We seek the biaxial strain in the (001) plane that brings the band gap of TaNbO5 (Pmm2) to 1.419 eV. The tolerance is 0.006 eV. Calculations use PBEsol in SIESTA 5.4.2. The crystal structures were relaxed with PBE beforehand. Calculations are available only at -1, 0, +1 and +2 %.

A first run at 0 % yields 1.462 eV.

The value lies above the target. A second run, at +1 %, gives 1.420 eV and shows the direction.

This is within the tolerance of the target, so the search stops.